# SiGe2SnO8 (Imm2): volume per atom against biaxial strain in the (100) plane

Target: a volume per atom of 10.235 Å³ for SiGe2SnO8 (Imm2), within 0.040 Å³. The biaxial strain in the (100) plane is varied in MACE-MPA-0 runs with MACE. Calculations can be done at -1.5, 0, +1.5 and +3 % and at no other settings.

First run at +3 %: 10.464 Å³. The value so far is too high. Since stretching a crystal usually gives it more volume, the next run uses +1.5 %, which gives 10.224 Å³. This meets the target of 10.235 Å³ within tolerance, and no further runs are needed.